The pressure at which YSb (rock salt) reaches the wanted mean nearest-neighbour distance

Our aim was to tune the pressure until the mean nearest-neighbour distance of YSb (rock salt) came within 0.003 Å of 3.040 Å. All runs were done in GPAW 26.7.0 with r2SCAN. Only the settings 0, 1.5, 3 and 4.5 GPa were possible for the runs.

We started at 0 GPa and got 3.101 Å. Since pressure usually brings the atoms closer together and our value was too high, it made sense to try 3 GPa next. That run gave 3.057 Å.

A linear estimate based on the last two runs gives about 4.2 GPa. We ran 4.5 GPa, as close to that as possible, and obtained 3.038 Å. We stopped here, since this result is within the tolerance. In total the search took three runs.